# Search among crystals that contain oxygen for a specified band gap

To find which of 11 crystals that contain oxygen has a band gap of 3.4 eV within 0.2 eV, calculations with PBEsol in VASP 6.6.1 were carried out candidate by candidate.

The formation energy of each candidate, as known from earlier calculations, is listed in the following table.

```
candidate    structure  formation energy (eV/atom)
Li4NbO4           I4/m                      -2.214
SrFeCuO3          Amm2                      -1.540
AlPO4             P2_1                      -2.727
Ba3Zr2SnO9      P4/mmm                      -3.072
InCdCuO3          P3m1                      -0.961
LaLu5Al2O12         Cm                      -3.471
Sr6SnO8          Fm-3m                      -2.660
SrCaZrHfO6       F-43m                      -3.353
Mg4HfSiO8        F-43m                      -2.965
Zr2TiGe3O9        Amm2                      -2.364
Sr2ZrPbO6        Fm-3m                      -2.548
```

The selection was guided by earlier results for crystals that contain oxygen, in which a higher formation energy is mostly accompanied by a smaller band gap.

The search was begun with Li4NbO4, for which 0.0 eV was obtained.

A crystal with a lower formation energy was needed after this low value, and LaLu5Al2O12, at -3.471 eV/atom, was calculated, giving 3.9 eV.

Drawing a straight line through the last two results gives a formation energy of about -3.310 eV/atom. Calculation of SrCaZrHfO6, the nearest remaining candidate at -3.353 eV/atom, yielded 3.4 eV.

The search was accordingly concluded, this crystal being the one that was looked for.